One by one, 11 crystals that contain sodium are calculated with r2SCAN+SOC in the unnamed code, with the goal of finding a band gap of 0.6 eV within 0.1 eV. Earlier calculations provide the formation energy for all of the candidates, summarised in the table that follows.

| candidate | structure | formation energy (eV/atom) |
|---|---|---|
| Na2CdGe | F-43m | -0.1433 |
| BaNa3Sr2P3 | Amm2 | -0.9842 |
| Na2CdPb | F-43m | -0.2464 |
| Na7Ag2P3 | C2/m | -0.2640 |
| Na4Ag5P3 | P-1 | -0.1028 |
| Na3VTe4 | P-43m | -0.6803 |
| Ba2Na3SrP3 | Amm2 | -0.9817 |
| Th3Na | Cu3Au type | 0.4054 |
| Na2Ag7P3 | C2/m | 0.0374 |
| Na2MgHg | P6_3/mmc | -0.1557 |
| NaGaSnS4 | I-4 | -0.8573 |

Earlier results give a useful pointer here: among crystals that contain sodium, those with a higher formation energy tend, in most cases, to have a smaller band gap.

Starting with Na3VTe4, we obtain a band gap of 1.2 eV.

This is too high, so a crystal with a higher formation energy is chosen next: Na7Ag2P3, with a formation energy of -0.2640 eV/atom. It gives 0.6 eV.

That crystal meets the target within the tolerance, so the search concludes here, having taken two runs.